The question was which of these 11 crystals of four elements reaches a band gap of 1.71 eV, give or take 0.09 eV. I worked through them one by one with revPBE in SIESTA. For each candidate, the mean nearest-neighbour distance is known from calculations done before:

```
candidate    structure  mean nearest-neighbour distance (Å)
LuScTa2O8           P2                                 1.98
AlGa2InO6           R3                                 1.97
LiCrAsI           P3m1                                 2.73
CoNiRuSi6         Imm2                                 2.36
Al3Ga2As3P2        R3m                                 2.45
Zr2SiPbO8        I-4m2                                 1.92
Sr2NbRuO6         I4/m                                 2.14
Sr2MnCoO5       P4/mmm                                 2.08
Y2AlInN4          Pmm2                                 2.28
In2SiGeO7         C2/m                                 1.80
SrCaTi2O6         Cmcm                                 2.09
```

The choice was guided by earlier results on crystals of four elements: those with a larger mean nearest-neighbour distance mostly have a smaller band gap.

The first crystal I calculated was Sr2NbRuO6, which gave 0.00 eV. As the last result was too low, the search moved to a smaller mean nearest-neighbour distance and took In2SiGeO7 (1.80 Å), giving 1.88 eV. Joining the last two results with a straight line, I expected the target at a mean nearest-neighbour distance of roughly 1.83 Å. So I took Zr2SiPbO8 (1.92 Å) and got 1.65 eV. So this is the crystal I was looking for, and I stopped after three runs.